## Finding the right thickness of a film with (110) faces for a chosen mean nearest-neighbour distance in PbTe (rock salt)

The goal is a mean nearest-neighbour distance of 3.095 Å for PbTe (rock salt), give or take 0.003 Å. The question is what thickness of a film with (110) faces gets there. We use r2SCAN+rVV10 calculations in the unnamed code to find out. Runs were possible at a fixed set of settings only. These were 4.5, 9, 13.5 and 18.1 Å.

The search begins at 4.5 Å, with a result of 3.026 Å. The first run sat at one end of the range of settings, and its value was too low. That leaves only settings on one side. The next run uses 13.5 Å. It gives 3.075 Å. We keep going the same way, to 18.1 Å. That gives 3.095 Å. That is within the tolerance, and the search ends.

The table below lists every run described above, in the order they were made.

| thickness (Å) | mean nearest-neighbour distance (Å) |
|---|---|
| 4.5 | 3.026 |
| 13.5 | 3.075 |
| 18.1 | 3.095 |